Determination of the pressure at which LuY2ClO4 (P4/mmm) attains a prescribed density

Calculations with PET-OMAD-S, performed with UPET, are used to establish at which pressure the density of LuY2ClO4 (P4/mmm) comes to 6.5 g/cm³ within 0.1 g/cm³. The settings open to calculation are restricted to 0, 3, 6 and 9 GPa.

The search is begun at 3 GPa, where 6.1 g/cm³ is obtained.

The value obtained so far is too low. Since pressure raises the density, the next run is made at 9 GPa, which gives 6.5 g/cm³. This is within the tolerance, and the search ends.